We want to know at which pressure the mean nearest-neighbour distance of CsKMgSe2 (P-4m2) comes to 2.92 Å, allowing a deviation of 0.01 Å. Calculations with PBEsol in GPAW give the answer. Keep in mind that the settings are fixed in advance. Only 0, 1.5, 3 and 4.5 GPa can be used.

As a starting point, we take 0 GPa. The result is 2.98 Å.

At this point the value is too high. It is known that pressure usually brings the atoms closer together, so the search moves to 1.5 GPa. The result there is 2.92 Å. With this result close enough to 2.92 Å, the search ends after two runs.